Screening crystals with the Heusler structure for a given density

To find a density of 17.8 g/cm³, within 0.4 g/cm³, among 8 crystals with the Heusler structure, I ran PBEsol calculations in VASP 6.6.1 for one candidate after another. Each candidate's mean atomic mass, which was available beforehand, is given below.

| candidate | mean atomic mass (u) |
|---|---|
| AgPd2Ru | 105.4 |
| MgSc2Tl | 79.6 |
| Ta2RuRe | 162.3 |
| LiGaAg2 | 73.1 |
| CuHgPt2 | 163.6 |
| LiIn2Pt | 107.9 |
| LiAlAg2 | 62.4 |
| LiInAg2 | 84.4 |

As a guide, earlier results for crystals with the Heusler structure suggest that a higher mean atomic mass usually goes with a higher density, and candidates are chosen on that basis.

Starting with LiInAg2, the result is 8.1 g/cm³. Since the result is below the target, I chose a crystal with a higher mean atomic mass, namely CuHgPt2 (163.6 u), which gave 17.6 g/cm³. This crystal is accordingly the one that was being looked for, and no further candidates need to be examined.